## Picking one of the crystals of space group I-42m by its volume per atom

The task is to find which of 12 crystals of space group I-42m reaches a volume per atom of 11.2 Å³ ±0.5 Å³. Candidates are run one by one with PBE in CP2K.

Known mean atomic mass of each candidate:

| candidate | mean atomic mass (u) |
|---|---|
| La2WO6 | 62 |
| Li2Cu2WS4 | 50 |
| ZrHf3S8 | 74 |
| CaLi2GeO4 | 24 |
| ZrZnCu2Se4 | 75 |
| Cu2HgSiTe4 | 108 |
| Zr2HfTiO8 | 45 |
| ScAl2BiO6 | 40 |
| TiZnCu2Se4 | 70 |
| HfZnCu2Se4 | 86 |
| Cu2ZnSnSe4 | 78 |
| BaCaHf2O6 | 63 |

The choice uses a trend from earlier results for crystals of space group I-42m: where the mean atomic mass is higher, the volume per atom is mostly larger too.

1. I started with ZrZnCu2Se4. Its volume per atom comes out as 24.0 Å³.
2. Since the value is too high, the next candidate is CaLi2GeO4, whose mean atomic mass is lower (24 u). Result: 11.3 Å³.

That is the one, so no further candidates need to be checked.